The aim is to find, among 12 crystals of space group I4/mmm, a crystal with a quasiparticle mass enhancement of 1.03, allowing 0.02. Calculations with PBEsol+DMFT in w2dynamics are done for one candidate after another. All calculations start from crystal structures that were first relaxed with r2SCAN. The DMFT results are for the paramagnetic state at 600 K. The maximum lasting d-shell moment of every candidate is already known from earlier calculations and is collected below.

```
candidate  max. lasting moment of a d shell (μB)
TiGa5Fe2                                    1.74
Al8Co                                       0.18
NbAl5Ni2                                    0.08
NbNi3                                       0.06
NiAuSn                                      0.12
ZrNb3N4                                     0.12
TaCo2Si2                                    0.10
Pd2W                                        0.01
HfRu2Si2                                    0.00
Mn2Al                                       0.36
Ni3Sn                                       0.14
ZrCo2Si2                                    0.12
```

Within crystals of space group I4/mmm, earlier results link a larger maximum lasting d-shell moment to a larger quasiparticle mass enhancement in most cases, which offers a guide for the search.

The search starts with TiGa5Fe2, whose quasiparticle mass enhancement is found to be 4.11.

As the value is too high, the next candidate should have a smaller maximum lasting d-shell moment. For Pd2W, with 0.01 μB, the calculation gives 1.02.

The search thus ends with this crystal, which matches the target of 1.03 within the tolerance. In total it took two runs.